## Which biaxial strain in the (001) plane gives the strain normal to the plane we want for Mg3Zn2O5 (C2/m)

We want the biaxial strain in the (001) plane at which Mg3Zn2O5 (C2/m) has a strain normal to the plane of 0.62 %, to within 0.10 %. To find it we run PET-OMAD-S in UPET at several settings. Only -1.6, -0.8, +0.8 and +1.6 % are available as settings for a run.

Starting point: +1.6 %, which gives -1.10 %. The value so far is too low. Since a crystal that is stretched in a plane usually gets thinner across it, the next setting to try is +0.8 %, which gives -0.56 %. Drawing a straight line through the last two points puts the target near -0.95 %. So we go to -0.8 %, which gives 0.64 %. This is within the tolerance, and the search is complete after three runs.

To keep the record complete, every run described above appears in the table below, earliest first.

| strain (%) | normal strain (%) |
|---|---|
| 1.6 | -1.10 |
| 0.8 | -0.56 |
| -0.8 | 0.64 |